### Finding the strain along [110] under uniaxial stress that gives Sc3AlN4 (P-43m) a chosen transverse strain

We asked at which strain along [110] under uniaxial stress the transverse strain of Sc3AlN4 (P-43m) reaches -0.417 %, to within 0.050 %, and answered this with r2SCAN calculations in VASP 6.6.1. Only the settings -1.5, -0.75, +0.75 and +1.5 % are accessible in these calculations.

The search begins at +0.75 %, with a result of -0.264 %. At this point the value is too high. It is known that a crystal that is stretched in one direction usually shrinks across it. Following this, we chose +1.5 %, which gives -0.535 %. The search ends without a setting that satisfies the tolerance. Although the target of -0.417 % falls between the results at +0.75 % and +1.5 %, both miss it by more than the tolerance. The nearer result is that of +1.5 %, at -0.535 %, and interpolating linearly gives about +1.17 %.